The candidates are 8 crystals that contain hafnium. The goal is an effective hole mass of 0.40 mₑ, within 0.05 mₑ. Each candidate is calculated separately with rVV10 in VASP.

The following table lists the band gap of each candidate. These values come from earlier calculations.

| candidate | band gap (eV) |
|---|---|
| HfTiN2F2 (P-4m2) | 2.1 |
| HfGeN2 (R-3m) | 0.4 |
| Hf3SeS5 (R3) | 0.9 |
| HfPtPbO4 (I4mm) | 0.6 |
| MgHfGe2O5 (P3m1) | 0.8 |
| ThCa2HfBr12 (Pmm2) | 1.1 |
| HfS2 (CdI2 type) | 1.0 |
| HfSnN2F2 (P-4m2) | 1.4 |

In earlier results for crystals that contain hafnium, the band gap and the effective hole mass mostly rise together. Candidates with a larger band gap are therefore expected to have a larger effective hole mass. This guides the choice. The first calculation is for MgHfGe2O5. The effective hole mass is 4.41 mₑ. This result is too high. The next candidate therefore has a smaller band gap. It is HfGeN2, with a band gap of 0.4 eV. Its result is 0.26 mₑ. The last two results define a straight line in band gap. This line meets the target near 0.4 eV. HfPtPbO4 is nearest to that, at 0.6 eV, and gives 0.53 mₑ. The search is complete, and it did not find the wanted crystal. Its band gap should fall between 0.4 eV and 0.6 eV, given the results and the rule used to choose candidates. No remaining candidate falls there. The closest result, 0.53 mₑ, belongs to HfPtPbO4. This took three runs in all.